Using PBE+D3(BJ) in GPAW 26.7.0, we searched for the biaxial strain in the (0001) plane that brings the band gap of PbBi4Te7 (P-3m1) to 0.374 eV, with a tolerance of 0.006 eV. The calculations could only be carried out at -1.5, -0.75, 0, +0.75 and +1.5 %, so the answer has to be read from these settings.

The search opened with a run at 0 %, which gave 0.312 eV. That was lower than wanted, but one run could not show which way to go, so we probed at +1.5 % as well and found 0.253 eV. Following a straight line through the previous two results, we expected to meet the target at about -1.58 %. The closest available setting, -1.5 %, gave 0.376 eV. This lies within the tolerance, so the search ended here after three runs.